## Locating a prescribed change in volume per atom among cadmium-doped crystals

A search was undertaken among 11 cadmium-doped crystals for a change in volume per atom of 1.633 %, within 0.100 %. Candidates are treated individually, with CHGNet 0.3.0 in the chgnet package.

Earlier calculations provide the distance to the site's neighbours for every candidate, as set out in the following table.

| candidate | crystal structure | defect | mean distance to neighbours (Å) |
|---|---|---|---|
| Cu2SiS3 | Cmc2_1 | Cd-doped, cell of 36 atoms | 2.548 |
| LiSiNO | Pca2_1 | Cd-doped, cell of 32 atoms | 2.210 |
| Al3Ga2InSb6 | P3m1 | Cd-doped, cell of 36 atoms | 2.820 |
| Li3In | Fm-3m | Cd-doped, cell of 32 atoms | 2.861 |
| ScAlO3 | R3c | Cd-doped, cell of 40 atoms | 2.249 |
| ZnAgPt2 | P4/mmm | Cd-doped, cell of 32 atoms | 2.834 |
| AlIn6As7 | Cm | Cd-doped, cell of 28 atoms | 2.678 |
| SrPdAs | P6_3/mmc | Cd-doped, cell of 24 atoms | 2.652 |
| Al2GaAs3 | Imm2 | Cd-doped, cell of 30 atoms | 2.662 |
| ZnS | zinc blende | Cd-doped, cell of 32 atoms | 2.513 |
| Li2NbSbO6 | R3 | Cd-doped, cell of 40 atoms | 2.371 |

Among cadmium-doped crystals, earlier results indicate that a larger distance to the site's neighbours mostly goes with a smaller change in volume per atom. The selection of candidates is guided accordingly.

The first candidate is Cd-doped Al3Ga2InSb6, whose change in volume per atom comes out as 0.615 %. As the value is too low, the search moved to a smaller distance to the site's neighbours, taking Cd-doped Al2GaAs3 (2.662 Å). The outcome was 1.589 %. This crystal is therefore the one sought, and the search is concluded after two runs.